A search through crystals that contain magnesium for a specific effective electron mass

We have 13 crystals that contain magnesium and want the one whose effective electron mass is 0.082 mₑ, give or take 0.020 mₑ. Each candidate is calculated separately with r2SCAN in the unnamed code. For each candidate, the minimum direct gap is known from earlier work. The table lists them.

| candidate | structure | minimum direct gap (eV) |
|---|---|---|
| MgCd2WO6 | I4/m | 2.394 |
| Mg3Zn3Se2S4 | P3m1 | 2.339 |
| Mg3SeS2 | Imm2 | 3.630 |
| MgGeN2 | I-42d | 3.187 |
| Mg2ZnC3N6 | C2/m | 3.714 |
| MgS | P6_3mc | 4.141 |
| Mg2CdHgTe4 | P3m1 | 0.957 |
| MgSnSe3 | R-3 | 0.811 |
| MgZn2Sn3O6 | P3m1 | 1.030 |
| LuMg2TaO6 | P4/mmm | 0.469 |
| MgGaInO4 | Imma | 2.927 |
| Mg2GaAgTe4 | I-42m | 1.730 |
| BaSr2MgGe2O8 | P-3m1 | 4.724 |

For crystals that contain magnesium, previous results suggest that the minimum direct gap and the effective electron mass tend to rise together. So a candidate with a larger minimum direct gap is likely to have a larger effective electron mass as well.

1. The calculation for Mg3SeS2, the first candidate, gives 0.254 mₑ.
2. The result is above the target, so I moved to a crystal with a smaller minimum direct gap, namely MgCd2WO6 (2.394 eV). That gives 0.340 mₑ.
3. So MgCd2WO6 didn't follow the trend. Its result is further off, and the minimum direct gap is evidently not all that counts. We are above the target, so I chose MgSnSe3, which has a smaller minimum direct gap (0.811 eV). The calculation gives 0.089 mₑ.

So this crystal is the one, found after three runs.